Finding the biaxial strain in the (110) plane that gives Cu2Ir (I4/mmm) a chosen volume per atom

At which biaxial strain in the (110) plane does the volume per atom of Cu2Ir (I4/mmm) come to 11.85 Å³, within 0.01 Å³? The following runs with LDA in SIESTA 5.4.2 settle this. Only the settings -1.5, -1, -0.5 and 0 % can be used for runs.

The first run, at 0 %, gives 12.01 Å³. The next run uses -1 %. It was chosen because the value so far is too high and because stretching a crystal usually gives it more volume. The result is 11.91 Å³.

The linear estimate from the last two runs is about -1.60 %, so the next run is at -1.5 %, the nearest available setting. It gives 11.85 Å³. With that, the target is reached within the tolerance and the workflow stops.

Here is the full list of runs, kept in the same order as they were made.

\begin{tabular}{lr}
\hline
strain (\%) & volume per atom (Å³) \\
\hline
0 & 12.01 \\
-1 & 11.91 \\
-1.5 & 11.85 \\
\hline
\end{tabular}